### Finding a crystal with a wanted maximum zone-centre phonon frequency without LO shift among crystals that contain aluminium

Goal of this workflow: among 10 crystals that contain aluminium, find one whose maximum zone-centre phonon frequency without LO shift is within 10.0 cm⁻¹ of 660.2 cm⁻¹. The candidates are calculated one at a time in VASP at the LAK level.

The table below lists the mean nearest-neighbour distance of each candidate, taken from earlier calculations.

| candidate | mean nearest-neighbour distance (Å) |
|---|---|
| LaAlO3 (cubic perovskite) | 2.06 |
| AlIn2N3 (P-3m1) | 2.22 |
| Al2SbAs (P-4m2) | 2.57 |
| AlN (zinc blende) | 1.90 |
| Al4As3P (Pmm2) | 2.43 |
| AlSb (zinc blende) | 2.71 |
| Al2SbAs (R3m) | 2.55 |
| Al3Sb2As (P3m1) | 2.60 |
| Al3As2P (I-4m2) | 2.44 |
| AlAs (wurtzite) | 2.48 |

The search draws on a trend seen in earlier results for crystals that contain aluminium: a larger mean nearest-neighbour distance mostly comes with a lower maximum zone-centre phonon frequency without LO shift.

1. Our first calculation is for Al4As3P, with a result of 418.0 cm⁻¹.
2. The result is below the target. Next is AlN, whose mean nearest-neighbour distance is smaller at 1.90 Å, and it comes out at 668.1 cm⁻¹.

That matches 660.2 cm⁻¹ within the tolerance, so this crystal is the one, found after two runs.